For Mg2Pb (antifluorite), the question is which share of Pb replaced by Si yields a Debye temperature of 550.63 K, within 20.00 K. The answer is sought through PBEsol calculations performed with VASP. The admissible settings are limited to 0, 25, 50, 75 and 100 %.

The first run, at 75 %, gives 413.82 K. This is too low. As a single run does not show which direction to take, a second run is made at 25 %. It gives 266.96 K. The value moved further from the target, so the other side is tried: at 100 %, the value is 559.85 K. This lies within the tolerance, and the search ends here. Interpolation between the calculated points gives about 98.4 % for a value of exactly 550.63 K.